Finding the strain along [1-100] under uniaxial stress that sets the transverse strain of Sc3AlInN5 (R3m)

The target is a transverse strain of -0.22 % for Sc3AlInN5 (R3m), within 0.05 %. The setting to vary is the strain along [1-100] under uniaxial stress. Each run uses PBE in VASP 6.6.1. The available settings are -2, -1, +1 and +2 %, and no others.

Start at -2 %. The result is 0.50 %.

The current value is too high. Physics tells us that a crystal that is stretched in one direction usually shrinks across it. This points to +1 %, which gives -0.23 %.

This meets the target -0.22 %. No further runs are needed.

Exactly -0.22 % would follow at about +0.96 %, by interpolation between the runs.